## Share of O replaced by Se required for a chosen lattice parameter a in MgZnO2 (P-6m2)

Using VASP 6.6.1 at the r2SCAN level, we searched for the share of O replaced by Se giving MgZnO2 (P-6m2) a lattice parameter a of 3.6272 Å, within 0.0400 Å. The settings open to us are limited to 0, 16.7, 66.7, 83.3 and 100 %.

At 83.3 % the result is 4.2123 Å. The value lies above the target, so a second point at 16.7 % was calculated to fix the direction. It gives 3.6486 Å. That falls within the tolerance, which ends the search after two runs.